Matching a target band gap within a set of crystals that contain zinc

Search among 12 crystals that contain zinc for a band gap of 1.568 eV, within 0.200 eV. Method: LDA in GPAW, one candidate per run. All crystal structures come from a prior relaxation with PBE.

Candidates and their known mean atomic mass:

<table>
<tr><th>candidate</th><th>structure</th><th>mean atomic mass (u)</th></tr>
<tr><td>ZrVZn</td><td>Imma</td><td>69.2</td></tr>
<tr><td>MgZnF4</td><td>I4_1/amd</td><td>27.6</td></tr>
<tr><td>Mg3Zn5O8</td><td>Imm2</td><td>33.0</td></tr>
<tr><td>Zn2HgO3</td><td>P3m1</td><td>63.2</td></tr>
<tr><td>Mg2Zn2SiSnO8</td><td>Imm2</td><td>32.4</td></tr>
<tr><td>Zn3Te2S</td><td>I-4m2</td><td>80.6</td></tr>
<tr><td>HgZnTe2</td><td>R3m</td><td>130.3</td></tr>
<tr><td>ZnSnO3</td><td>C2/m</td><td>46.4</td></tr>
<tr><td>ZnSnTeSe</td><td>R3m</td><td>97.7</td></tr>
<tr><td>Zn2Hg2TeSeS2</td><td>Pm</td><td>100.3</td></tr>
<tr><td>Zn2CdNi</td><td>P4/mmm</td><td>75.5</td></tr>
<tr><td>ZnBe5O6</td><td>P31m</td><td>17.2</td></tr>
</table>

Earlier results for crystals that contain zinc show that those with a higher mean atomic mass mostly have a smaller band gap. This guides the choice of candidates.

The first candidate is MgZnF4, with a band gap of 4.081 eV.

Above target. Zn2CdNi, whose mean atomic mass is higher at 75.5 u, gives 0.000 eV.

The last two results, joined by a straight line, place the target near a mean atomic mass of 57.1 u. Zn2HgO3, with 63.2 u, is closest of those left. Result: 0.000 eV.

That is too low. Next comes a crystal with a lower mean atomic mass: Mg2Zn2SiSnO8, at 32.4 u. It gives 1.693 eV.

This is the crystal that was sought. The search ends.